**The biaxial strain in the (001) plane that gives LiH (rock salt) a chosen strain normal to the plane**

The target is a strain normal to the plane of 0.45 % for LiH (rock salt), within 0.05 %. The setting to vary is biaxial strain in the (001) plane. Each run uses PBEsol in Quantum ESPRESSO. The settings at which a calculation may be performed are restricted to -2, -1, +1 and +2 %.

The first result is -0.47 %. It comes from the run at +2 %. So far the result was too low. It is known that a crystal that is stretched in a plane usually gets thinner across it. That pointed to +1 % as the next setting. The run gave -0.23 %.

The last two runs give a straight line. That line hits the target at roughly -1.8 %. So the next run is at -2 %. It yields 0.45 %. This result is within the tolerance. In total the search used three runs.